r2SCAN calculations in VASP, one candidate at a time, are used to find which of 13 films that contain arsenic reaches a minimum direct gap of 0.42 eV within 0.05 eV. Earlier calculations give the mean nearest-neighbour distance of each candidate:

```
candidate        crystal structure    film  mean nearest-neighbour distance (Å)
InAs(11-20)               wurtzite  10.7 Å                                2.626
Al2AsN(010)                     Cm   5.4 Å                                1.972
ZnSnAs2(110)                 I-42d  10.3 Å                                2.491
AlGa4As4P(100)                Imm2   6.0 Å                                2.402
PbSbAsO6(11-20)               P312  10.4 Å                                1.901
Ga2AsP(11-20)                  R3m   7.8 Å                                2.358
CaAs(10-10)                  P-62m   4.5 Å                                2.685
GaInAsN(11-20)                P3m1   7.5 Å                                2.073
Al5SbAs2P2(010)               Imm2   4.0 Å                                2.363
AlIn2As3(100)                I-4m2  10.5 Å                                2.540
Ga3As2P(010)                  Imm2  17.8 Å                                2.387
AlIn2SbAs2(100)               Imm2   8.5 Å                                2.576
CdGeAs2(110)                 I-42d   6.4 Å                                2.454
```

The choice is guided by earlier results for films that contain arsenic: those with a larger mean nearest-neighbour distance mostly have a smaller minimum direct gap. For AlIn2As3(100), the first candidate, the minimum direct gap is 1.26 eV. The value is too high. CaAs(10-10), with a larger mean nearest-neighbour distance (2.685 Å), gives 0.41 eV. With this result, the crystal matching 0.42 eV is found.